Here we look for a crystal among 9 crystals that contain aluminium with a lattice thermal conductivity at 300 K of 31 W/(m K), within 1 W/(m K), calculating the lattice thermal conductivity at 300 K with PBEsol in VASP candidate by candidate. The table below lists the Debye temperature of each candidate, taken from earlier calculations.

```
candidate         elastic Debye temperature (K)
Al2InAs3 (I-4m2)                            318
Al2GaAsP2 (Cm)                              437
ScAl2N3 (I-4m2)                             669
InAlSb2 (R3m)                               231
Al2GaAs2P (P3m1)                            395
Al2O3 (C2/m)                                839
Al3AsP2 (Imm2)                              469
Al2GaSb2As (Cm)                             296
AlGaPN (Pmc2_1)                             555
```

Among crystals that contain aluminium, a higher Debye temperature has mostly gone with a higher lattice thermal conductivity at 300 K in earlier results. That is a useful guide for picking the next candidate. Starting with AlGaPN, the calculation gives 33 W/(m K). Too high. Moving to a lower Debye temperature, the next choice is Al3AsP2 (469 K), which yields 41 W/(m K). The result for Al3AsP2 moved away from the target, against the rule of thumb, so the Debye temperature is not all that counts. The search goes on. To bring the value down, a crystal with a lower Debye temperature is needed. Al2GaAs2P, with a Debye temperature of 395 K, gives 31 W/(m K). So this is the crystal in question, and the search stops after three runs.